**A worked search: mean nearest-neighbour distance across crystals that contain gallium**

Among 12 crystals that contain gallium, we look for a mean nearest-neighbour distance of 1.982 Å. Anything within 0.030 Å will do. The mean nearest-neighbour distance comes from PBEsol calculations in VASP, done for one candidate after another. The table below lists the mean atomic mass of each candidate. These values are already known.

\begin{tabular}{lr}
\hline
candidate & mean atomic mass (u) \\
\hline
ScGaB2N4 (Cm) & 24.04 \\
LiGa2Ir (Heusler) & 84.65 \\
GaInTe3 (P6\_3/mmc) & 113.47 \\
GaNi (CsCl type) & 64.21 \\
Mn3Ga2Co6Sn (P-3m1) & 64.71 \\
GaInP2 (Pmn2\_1) & 61.62 \\
Ga2Ag2SeS3 (C2) & 66.29 \\
AlGaIn5BP8 (Pm) & 58.09 \\
YSc3GaN5 (R3m) & 36.35 \\
AlGaCu2O4 (C2/m) & 35.97 \\
Sc2GaInO6 (Cm) & 37.04 \\
Ga2In2BiSbP2 (P3m1) & 95.22 \\
\hline
\end{tabular}

We can use a trend seen in crystals that contain gallium. Those with a higher mean atomic mass mostly have a larger mean nearest-neighbour distance. First up: Mn3Ga2Co6Sn. We get a mean nearest-neighbour distance of 2.428 Å. Since the value exceeds the target, the next candidate should have a lower mean atomic mass. This is ScGaB2N4, at 24.04 u, which yields 1.681 Å. A linear estimate gives a mean atomic mass of about 40.43 u. We choose Sc2GaInO6, whose mean atomic mass of 37.04 u is the closest remaining. The calculation gives 1.997 Å. This crystal is the one we were looking for.